**Worked example: finding the biaxial strain in the (111) plane at which CaO (rock salt) reaches a chosen in-plane stress**

Let us find the biaxial strain in the (111) plane at which CaO (rock salt) reaches an in-plane stress of -2.104 GPa, to within 0.400 GPa. We try settings one at a time, calculating each with the unnamed plane-wave code at the PBEsol level. The available settings are limited to -1.6, -0.8, +0.8 and +1.6 %.

Our first try is at +1.6 %, and it comes out at 3.720 GPa.

With the result too high, we use a piece of physics: more stretching needs more tensile stress. That puts the next setting at -0.8 %, and the calculation gives -2.014 GPa.

This meets the target of -2.104 GPa within the tolerance, which took two runs in all.